This work finds, by PBE+D3(BJ) calculations with VASP 6.6.1, the strain along [100] under uniaxial stress for which the volume per atom of Ti2I3Cl3 (Amm2) equals 29.687 Å³ to within 0.020 Å³. Within this study, simulations are restricted to -1, -0.5, 0, +0.5 and +1 %.

At 0 %, the initial calculation yields 29.528 Å³. Physical reasoning sets the next step: stretching a crystal usually gives it more volume. As the value is too low, the search continues at +1 % and obtains 29.736 Å³. The target lies between the results at 0 % and +1 %, so +0.5 % is next. It gives 29.628 Å³. The search ends without a match. Results for +0.5 % and +1 %, which are adjacent settings, bracket the target of 29.687 Å³, but both fall outside the tolerance. Of the two, +1 % comes closest at 29.736 Å³. Linear interpolation places the target near +0.77 %.